**Matching a wanted maximum zone-centre phonon frequency without LO shift among crystals of four elements**

Among 12 crystals of four elements, one is sought whose maximum zone-centre phonon frequency without LO shift is 1047 cm⁻¹, within 30 cm⁻¹. Each candidate is calculated in turn, using GFN1-xTB in tblite 0.8.0.

The table below lists the mean nearest-neighbour distance of each candidate. These values come from earlier calculations.

```
candidate	structure	mean nearest-neighbour distance (Å)
Si6Ge7Sn2C	P3m1	2.38
B4As2PN	R3m	1.86
Al7SbAs2P4	Cm	2.39
In3BAs2P2	Pmm2	2.31
In7As2P3N2	Cm	2.43
ZrWSe3S	P3m1	2.56
GaB4P2N3	R3m	1.68
AlB5P2N4	Amm2	1.57
Al5GaSbP5	Cm	2.40
TiWMo2Se8	P-6m2	2.55
Al5InAs4P2	Pmm2	2.41
In6SbAs2P3	P-4m2	2.61
```

For crystals of four elements, a larger mean nearest-neighbour distance mostly goes with a lower maximum zone-centre phonon frequency without LO shift. The search uses this as a guide.

The search begins with Si6Ge7Sn2C, which gives 685 cm⁻¹. Since this is too low, B4As2PN is chosen next. Its mean nearest-neighbour distance, 1.86 Å, is smaller. It gives 917 cm⁻¹. By a linear estimate, the target needs a mean nearest-neighbour distance of about 1.57 Å. Among the remaining crystals, AlB5P2N4 is closest (1.57 Å). It gives 1341 cm⁻¹. A straight line through the last two results puts the target at a mean nearest-neighbour distance of about 1.77 Å. Of the candidates left, GaB4P2N3 comes nearest, at 1.68 Å. It gives 1033 cm⁻¹. This crystal is the one sought. The search took four runs.